## Finding a crystal with a given effective hole mass among crystals of space group Amm2

Among 16 crystals of space group Amm2, one with an effective hole mass of 0.283 mₑ, within 0.070 mₑ, was to be found. Candidates were calculated one at a time with mBJ in VASP. Structural relaxation had been carried out beforehand with r2SCAN.

The table below gives the minimum direct gap for each candidate, as obtained in earlier calculations.

| candidate | minimum direct gap (eV) |
|---|---|
| CaZn3O4 | 3.2 |
| Mg2Cd2TeSeS2 | 2.4 |
| Li8GeSnO8 | 5.2 |
| YSc2Al3N6 | 2.0 |
| Sc2Al3InN6 | 2.7 |
| CaHf2SnO6 | 4.0 |
| CsLuTi2O6 | 3.7 |
| NbPb2BiO6 | 2.6 |
| Sc3Al2InN6 | 2.6 |
| Cd2Hg2TeSeS2 | 0.6 |
| LuHfAlO5 | 5.4 |
| CaHf2PbO6 | 4.4 |
| SrCaHf2O6 | 5.5 |
| BaTi2SnO6 | 2.2 |
| KScSn2O6 | 3.9 |
| Zn2Cd2TeSeS2 | 1.9 |

Earlier results for crystals of space group Amm2 show that those with a larger minimum direct gap mostly have a larger effective hole mass, and this was used to guide the choice of candidates. A value of 0.532 mₑ was obtained for Sc3Al2InN6, the first candidate. To bring the result down, BaTi2SnO6 was taken next, as its minimum direct gap of 2.2 eV is smaller. It gave 2.082 mₑ. The rule of thumb did not hold for BaTi2SnO6: its result lies further from the target. So more than the minimum direct gap counts, and further candidates were calculated. To bring the result down, Zn2Cd2TeSeS2 was taken next, as its minimum direct gap of 1.9 eV is smaller. It gave 0.437 mₑ. The result exceeded the target, and Cd2Hg2TeSeS2, whose minimum direct gap was 0.6 eV, was chosen for its smaller minimum direct gap. It gave 0.292 mₑ. The target of 0.283 mₑ is met within the tolerance, so this crystal is the one that was sought.